Target: a Debye temperature of 731.1 K ± 10.0 K, among 9 crystals that contain lithium. Each Debye temperature is calculated individually with HSE06 in the unnamed plane-wave code.

The mean atomic mass is available for each candidate beforehand:

<table>
<tr><th>candidate</th><th>structure</th><th>mean atomic mass (u)</th></tr>
<tr><td>Ba2SrCaLi4Bi4</td><td>C2/m</td><td>105.50</td></tr>
<tr><td>LiGa2AgSe4</td><td>I-4</td><td>71.27</td></tr>
<tr><td>BaCaLi2Bi2</td><td>P-3m1</td><td>101.54</td></tr>
<tr><td>LiIr2Si</td><td>Heusler</td><td>104.87</td></tr>
<tr><td>BaSrLi2Bi2</td><td>P-3m1</td><td>109.46</td></tr>
<tr><td>LiCoIrSi</td><td>F-43m</td><td>71.54</td></tr>
<tr><td>LiCo2Si</td><td>Heusler</td><td>38.22</td></tr>
<tr><td>LiCdAgSiS4</td><td>I-4</td><td>47.94</td></tr>
<tr><td>LiGaSe2</td><td>I-42d</td><td>58.65</td></tr>
</table>

Among crystals that contain lithium, a higher mean atomic mass has mostly gone with a lower Debye temperature in earlier results. The search uses this to pick candidates.

1. First, LiCoIrSi is calculated, giving a Debye temperature of 526.6 K.
2. Below the target, so the search turns to a lower mean atomic mass. LiCo2Si, at 38.22 u, yields 728.2 K.

This crystal matches the target of 731.1 K, and the search ends after two runs.